## Which biaxial strain in the (100) plane brings Cr3B4 (Immm) to the set volume per atom

Goal: find the biaxial strain in the (100) plane at which the volume per atom of Cr3B4 (Immm) reaches 8.09 Å³, within 0.02 Å³. Calculations with optB86b-vdW in VASP 6.6.1 answer this. Runs are possible only at 0, +1.5, +3 and +4.5 %.

Run one is at 0 % and gives 7.94 Å³. Stretching a crystal usually gives it more volume. With the current value too low, that points to +1.5 %, which gives 8.09 Å³. The search ends with this run, as the result lies within the tolerance.